Runs with SevenNet-0 in SevenNet search for the strain along [11-20] under uniaxial stress that brings the transverse strain of NaVS2 (R3m) to -0.65 %, within 0.06 %. The available settings are -2, -1, +1 and +2 %, and nothing in between can be run.

Run one: +1 %, giving -0.30 %. Current value: too high. It is known that a crystal that is stretched in one direction usually shrinks across it. Accordingly, +2 % comes next and gives -0.62 %. Here the search ends, since the result is within the tolerance.